# Picking one of the crystals that contain gallium by its minimum direct gap

Task: which of 11 crystals that contain gallium has a minimum direct gap of 2.8 eV, within 0.2 eV? We calculate the minimum direct gap with PBE+D2 in Quantum ESPRESSO, one candidate at a time. The structures used here come from an earlier relaxation with PBE, which is another method.

The mean atomic mass of each candidate is already known. It is listed below.

| candidate | structure | mean atomic mass (u) |
|---|---|---|
| ScGaN2 | R-3m | 35.67 |
| AlGaIn2N4 | Cm | 47.80 |
| GaN | NiAs type | 41.87 |
| GaCuAsCl | I2_12_12_1 | 60.91 |
| Al2Ga3Sb2As3 | I-4m2 | 73.14 |
| Y4AlGa3N8 | P-4 | 43.99 |
| YGa2N3 | P-3m1 | 45.06 |
| AlGaIn2S6 | R3 | 51.87 |
| ScGaO3 | R-3 | 32.54 |
| Y2GaInN4 | P-42m | 52.30 |
| Sc3GaO6 | R3 | 30.06 |

We use a trend from earlier results. In crystals that contain gallium, a higher mean atomic mass usually comes with a smaller minimum direct gap. The first candidate is YGa2N3. The calculation gives 1.4 eV. The result is too low. Next comes a crystal with a lower mean atomic mass. We take ScGaO3 (32.54 u) and get 4.3 eV. The linear estimate for the mean atomic mass is about 39.02 u. No crystal left matches it exactly. GaN comes closest with 41.87 u and gives 1.3 eV. A linear estimate from the last two results gives a mean atomic mass of about 37.20 u. Among the crystals left, ScGaN2 is nearest, at 35.67 u. It gives 2.7 eV. This is the crystal we were looking for.